Here is how I searched 10 crystals of space group P-6m2 for a density of 18.5 g/cm³, within 0.3 g/cm³. The runs used LDA in the unnamed plane-wave code, one candidate at a time.

The mean atomic mass is already known for every candidate. Here it is:

| candidate | mean atomic mass (u) |
|---|---|
| TaMo2SnSe8 | 93.61 |
| In2CdSiO6 | 46.61 |
| Cr3Fe3Ir2 | 88.50 |
| NbMoS4 | 52.85 |
| In2CdSnO6 | 55.68 |
| Au2PdPt | 173.86 |
| Al3Cd | 48.34 |
| ReWS4 | 83.05 |
| In2CdGeO6 | 51.07 |
| WMo3N4 | 65.96 |

The choice follows a trend seen for crystals of space group P-6m2: where the mean atomic mass is higher, the density is mostly higher too.

I started with Cr3Fe3Ir2, which gave 13.1 g/cm³.

That is too low, so I picked a crystal with a higher mean atomic mass: Au2PdPt, at 173.86 u. It gave 18.6 g/cm³.

This one fits, so I stopped here.